# Finding the biaxial strain in the (001) plane that gives Cu3PS4 (Pm) the wanted in-plane stress

The question here is at which biaxial strain in the (001) plane the in-plane stress of Cu3PS4 (Pm) reaches 2.848 GPa, within 0.300 GPa. I answer it with calculations using LDA in CP2K. The calculations can be set up at -1.6, -0.8, +0.8 and +1.6 %, and at no other settings.

First run: at -1.6 %, the value is -3.133 GPa. So far the result is too low. It is known that more stretching needs more tensile stress. That points to +0.8 % as the next setting, and it gives 1.471 GPa. A straight line through the last two runs reaches the target at about +1.52 %. The nearest available setting is +1.6 %, which gives 2.865 GPa. The result is within the tolerance, so no further runs are needed. The search took three runs in total.